Target: minimum direct gap of CsPbCl3 (cubic perovskite) at 2.355 eV ± 0.006 eV. Variable: strain along [110] under uniaxial stress. Method r2SCAN, program GPAW. Runs are available only at 0, +1, +2 and +3 %.

At 0 %: 2.405 eV.

Result of the first run is above the target. That run already sat at the limit of the range, so the search can only move one way. +2 % gives 2.344 eV.

The results at 0 % and +2 % enclose the target, so +1 % is next. Result: 2.374 eV.

Between +1 % and +2 %, which are neighbours among the available settings, the result passes 2.355 eV, but neither run is within tolerance. Best available: +2 %, 2.344 eV. Estimated crossing by linear interpolation: about +1.6 %.